We want to find the biaxial strain in the (0001) plane at which the in-plane stress of TaNbCo4 (P-6m2) reaches 3.2 GPa, within 0.6 GPa. To answer this, we run calculations with PBE in VASP. Our runs are limited to the settings -1.6, -0.8, +0.8 and +1.6 %.

We start at +1.6 % and obtain 5.9 GPa. The current value is too high, and more stretching needs more tensile stress. The next setting is therefore +0.8 %. It returns 3.0 GPa. The result falls within the tolerance, so no further run is needed.